Calculations with r2SCAN in the unnamed code are used to find the biaxial strain in the (0001) plane at which the electron mean free path at 300 K of TiB2 (P6/mmm) equals 37.0 nm to within 0.6 nm. Within this work, runs are possible at -4.5, -3, -1.5 and 0 % and at no other settings.

Starting at -3 %, the calculation gives 47.1 nm. This is too high, and a single run does not show which way to go, so a second run is made at -1.5 %. It gives 42.9 nm. According to a linear estimate from the last two runs, the target lies near +0.6 %. The closest available setting, 0 %, gives 37.4 nm. Since this result is close enough to the target of 37.0 nm, the search ends.